How the strain along [010] under uniaxial stress controls the volume per atom of BaSnS2 (P2_1/c)

Using MACE-MPA-0 in MACE 0.3.16, we look for the strain along [010] under uniaxial stress that brings the volume per atom of BaSnS2 (P2_1/c) to 31.01 Å³, within 0.03 Å³. We're limited here, because the only settings available for a run are -1, 0, +1 and +2 %.

Our opening run at +1 % yields 30.79 Å³. The value so far is too low, and since stretching a crystal usually gives it more volume, the next setting to try is +2 %, which gives 31.01 Å³. That result is within the tolerance, and the search ends.